Among 14 crystals of three elements, the aim is one with a maximum zone-centre phonon frequency without LO shift of 287 cm⁻¹, within 30 cm⁻¹. Candidates are calculated one after another with PET-OMat-S in UPET 0.3.1.

For every candidate, the mean atomic mass is known in advance:

```
candidate,structure,mean atomic mass (u)
LuPtSn2,P4/mmm,151.9
FeNiPt2,P4/mmm,126.2
ScCo3B2,P6/mmm,40.6
MnPtSn,half-Heusler,122.9
Pb5TeS4,I4/m,129.2
TiNbAl6,P4/mmm,37.8
Ga2AsP,Pm,61.3
Si4PbC5,I-4,38.0
InNi2Au2,P3m1,125.2
Al2Ni5Pt,R-3m,67.8
TaMo5N6,P-6m2,62.1
Rb2WCl6,Fm-3m,63.1
Si3Sn3C2,P3m1,58.1
Ti2Al5Co,P4/mmm,36.2
```

Earlier results for crystals of three elements show that those with a higher mean atomic mass mostly have a lower maximum zone-centre phonon frequency without LO shift. I used this to choose the candidates.

Rb2WCl6 comes first. The calculation gives 329 cm⁻¹. The result is above the target, so I took Al2Ni5Pt, with a higher mean atomic mass of 67.8 u. It gives 305 cm⁻¹. This is the crystal I was looking for, so the search ends here.